We look for a crystal among 11 crystals that contain barium with a linear thermal expansion coefficient at 300 K of 11.66 ×10⁻⁶/K. A deviation of up to 0.70 ×10⁻⁶/K is accepted. Each candidate is calculated separately with UPET 0.3.1 at the PET-OMAD-S level. We already have shear moduli for all candidates from earlier calculations. They are listed below.

<table>
<tr><th>candidate</th><th>shear modulus (GPa)</th></tr>
<tr><td>BaCd (CsCl type)</td><td>13.05</td></tr>
<tr><td>BaCuSF (P4/nmm)</td><td>30.93</td></tr>
<tr><td>BaTaO3 (cubic perovskite)</td><td>95.01</td></tr>
<tr><td>BaSr2Hg3 (P-3m1)</td><td>16.21</td></tr>
<tr><td>BaCd2P2 (P-3m1)</td><td>32.12</td></tr>
<tr><td>BaHI (P4/nmm)</td><td>15.97</td></tr>
<tr><td>BaSr3Li4P4 (C2/m)</td><td>32.28</td></tr>
<tr><td>Ba2SrAl3Ge3H3 (R3)</td><td>35.18</td></tr>
<tr><td>BaPt2 (cubic Laves)</td><td>44.16</td></tr>
<tr><td>BaRh2P2 (I4/mmm)</td><td>49.54</td></tr>
<tr><td>Ba3SrLi4P4 (C2/m)</td><td>29.63</td></tr>
</table>

The choice is guided by earlier results for crystals that contain barium. They show that a higher shear modulus mostly comes with a smaller linear thermal expansion coefficient at 300 K.

The first candidate is BaCd. Its linear thermal expansion coefficient at 300 K comes out as 21.18 ×10⁻⁶/K. Since the value is too high, we look for a higher shear modulus. BaPt2 has 44.16 GPa. It gives 12.09 ×10⁻⁶/K. This crystal meets the target of 11.66 ×10⁻⁶/K within the tolerance. We stop here, after two runs.